Choosing the biaxial strain in the (001) plane that gives Ga3AlAs4 (Pm) a wanted density

At which biaxial strain in the (001) plane does the density of Ga3AlAs4 (Pm) come to 4.812 g/cm³, within 0.010 g/cm³? This is answered with calculations in UPET, using PET-OMAD-S. Runs can be carried out at -1, 0, +1 and +2 % and at no other settings.

The first run is at 0 %. It gives 4.884 g/cm³. At this point the value is too high. The relevant fact is that stretching a crystal usually lowers its density. This points to +1 % as the next setting. The run gives 4.808 g/cm³. The result falls inside the tolerance. The search is complete. Exactly 4.812 g/cm³ would lie at about +0.95 %. This follows from interpolating between the runs.